# Tuning the electron affinity of AgCl (rock salt) by thickness of a film with (001) faces

For AgCl (rock salt), the thickness of a film with (001) faces is varied until the electron affinity is within 0.007 eV of 4.558 eV. The runs use PBEsol in GPAW 26.7.0. All structures had previously been relaxed with r2SCAN. No runs can be made at settings other than 5.5, 11.1, 16.6 and 22.2 Å.

At 16.6 Å, the first calculation gives 4.674 eV. Since the result is too high and the direction of change is unknown from one point, a run at 11.1 Å is added. It yields 4.635 eV. Since the last step fell short of the target, the next setting is 5.5 Å. The result is 4.557 eV. With 4.557 eV at 5.5 Å, the target is reached. In total, three runs were needed.

Runs described in this section are collected below in the order they were carried out.

| thickness (Å) | electron affinity (eV) |
|---|---|
| 16.6 | 4.674 |
| 11.1 | 4.635 |
| 5.5 | 4.557 |